Which biaxial strain in the (001) plane brings the mean nearest-neighbour distance of TiCoSb (half-Heusler) to 2.522 Å, within 0.001 Å? Calculations with PET-MAD-S 1.6 in UPET can answer this. Calculations can only be run at the following settings: -0.75, 0, +0.75 and +1.5 %.

At +1.5 %, the calculation gives 2.551 Å. Because stretching a crystal usually moves its atoms apart, and the current value is too high, the appropriate next step is +0.75 %. The run there gives 2.541 Å. A straight line through the last two runs reaches the target at about -0.67 %. The nearest available setting is -0.75 %, which gave 2.522 Å. That is close enough to the target of 2.522 Å, and the search concludes after three runs.

All of the runs discussed so far are collected in the following table, in the sequence in which they were performed.

```
strain (%),mean nearest-neighbour distance (Å)
1.5,2.551
0.75,2.541
-0.75,2.522
```